At what share of S replaced by P does Nb2CS2 (sheet) reach a distance to the site's neighbours of 2.5415 Å, within 0.0020 Å? To find out, I run calculations with r2SCAN in VASP 6.6.1. Runs are possible only at the following settings: 0, 7.14, 12.5 and 25 %.

I start at 12.5 %, which gives 2.5311 Å. The result lies below the target, and the direction is not yet known. A run at 0 % gives 2.4920 Å. The direction was wrong. On the other side, at 25 %, the value is 2.5404 Å. The result is within the tolerance, so no further runs are needed. The search took three runs in total.

Below is the full list of these runs, in the order in which they were run.

```json
[
  {"share replaced (%)": 12.5, "mean distance to neighbours (Å)": 2.5311},
  {"share replaced (%)": 0, "mean distance to neighbours (Å)": 2.4920},
  {"share replaced (%)": 25, "mean distance to neighbours (Å)": 2.5404}
]
```